## Targeting a given Young's modulus within crystals that contain aluminium

To find a crystal with a Young's modulus of 322 GPa within 9 GPa among 14 crystals that contain aluminium, candidates are calculated one after another with MACE-MPA-0 in MACE 0.3.16.

The table below lists the volume per atom of every candidate, taken from earlier calculations.

| candidate | structure | volume per atom (Å³) |
|---|---|---|
| AlBO3 | R-3c | 8.25 |
| Al5SbAs4 | Cm | 24.43 |
| AlNi2W | Heusler | 12.87 |
| AlCd2AgTe4 | P1 | 34.50 |
| AlGaInSb3 | P3m1 | 31.82 |
| Al8CoNiCu4Pt2 | Fmm2 | 13.22 |
| Al5InSbN5 | P3m1 | 13.67 |
| Al2CuRh3 | P4/mmm | 13.39 |
| CsAlS2 | Fd-3m | 33.72 |
| AlIn5Pt3 | P3m1 | 21.89 |
| Al2Ga2In2SbAs5 | C2 | 26.50 |
| Al4NiPtRu2 | P4/mmm | 13.43 |
| Sc2AlInSe6 | R3 | 24.02 |
| Al3Fe4 | I4/mmm | 12.65 |

For crystals that contain aluminium, earlier results link a larger volume per atom with a lower Young's modulus in most cases, which indicates where to look next.

The first candidate is AlNi2W, with a Young's modulus of 96 GPa.

This is too low, so a crystal with a smaller volume per atom is next: AlBO3, with 8.25 Å³. It gives 321 GPa.

This crystal is the one sought, which ends the search after two runs.